Searching among crystals of space group P4/mmm that contain gold for a given formation energy

There are 14 crystals of space group P4/mmm that contain gold to choose from. We want one whose formation energy is -0.309 eV/atom, within 0.040 eV/atom, and we calculate one candidate at a time with PBE in GPAW. For every candidate, the volume per atom is already known from earlier calculations. Here they are.

<table>
<tr><th>candidate</th><th>volume per atom (Å³)</th></tr>
<tr><td>Rb2InAuI6</td><td>42.636</td></tr>
<tr><td>InAu</td><td>21.226</td></tr>
<tr><td>InAuSe</td><td>28.918</td></tr>
<tr><td>K2InAuI6</td><td>42.223</td></tr>
<tr><td>LaAu3</td><td>23.137</td></tr>
<tr><td>K2FeAuH6</td><td>12.544</td></tr>
<tr><td>CsNaAu2</td><td>30.965</td></tr>
<tr><td>Cs2AlAuI6</td><td>41.030</td></tr>
<tr><td>Al5AuW2</td><td>15.723</td></tr>
<tr><td>AgAu</td><td>17.953</td></tr>
<tr><td>NaAuCl2</td><td>22.367</td></tr>
<tr><td>GaAuBi2</td><td>25.044</td></tr>
<tr><td>Cs2InAuI6</td><td>43.297</td></tr>
<tr><td>CsKAu2</td><td>36.621</td></tr>
</table>

We can make use of earlier results for crystals of space group P4/mmm that contain gold. In those, the volume per atom and the formation energy mostly move in opposite directions, so a larger volume per atom points to a lower formation energy.

We begin with Rb2InAuI6. Its formation energy comes out as -0.895 eV/atom. The result falls short of the target. So we look for a smaller volume per atom and take GaAuBi2, with 25.044 Å³. Its result is 0.069 eV/atom. The last two results define a straight line. It reaches the target at a volume per atom of roughly 31.942 Å³, so we take CsNaAu2, with 30.965 Å³. The result is -0.259 eV/atom. That is too high, so next we pick a crystal with a larger volume per atom: CsKAu2, at 36.621 Å³. It gives -0.312 eV/atom. That value is near enough to the target, and we stop here with this crystal.